### Search over biaxial strain in the plane normal to [001] for a target volume per atom of NaF (rock salt)

The aim is to find the biaxial strain in the plane normal to [001] at which NaF (rock salt) has a volume per atom of 13.26 Å³ to within 0.01 Å³. Each run is a PBE calculation in the unnamed code. Only 0, +0.7, +0.94 and +1.36 % can be used as settings for the runs.

We start at 0 % and obtain 12.99 Å³. The value so far is too low. Since stretching a crystal usually gives it more volume, the next run uses +0.94 %, which gives 13.17 Å³. The last two runs, joined by a straight line, point to about +1.41 %. At +1.36 %, the nearest setting available, the result is 13.26 Å³. This is within the tolerance, so the search ends after three runs.